# Pressure as a means to set the density of Sr2MnGeO6 (P-3m1)

This section finds the pressure at which Sr2MnGeO6 (P-3m1) has a density of 5.07 g/cm³, within 0.02 g/cm³. The runs use MACE-MPA-0 in MACE. The available runs are limited to 0, 1.5, 3, 4.5 and 6 GPa.

Starting at 3 GPa, the value is 5.26 g/cm³. The next run uses 0 GPa and gives 5.08 g/cm³. This choice follows from the last result, which was too high, and from the fact that pressure raises the density. That is within the tolerance, so no further run is needed.